I searched for the biaxial strain in the (110) plane that gave NdCd (CsCl type) a volume per atom of 27.96 Å³ within 0.06 Å³, calculating each setting with PBEsol in VASP 6.6.1. Runs were possible at -1, 0, +1 and +2 % and at no other settings.

My first run was at 0 %. It gave 27.55 Å³. With the result too low, I used the fact that stretching a crystal usually gives it more volume to pick the side of the next step. +1 % gave 27.95 Å³. With that run inside the tolerance, the search was complete after two runs.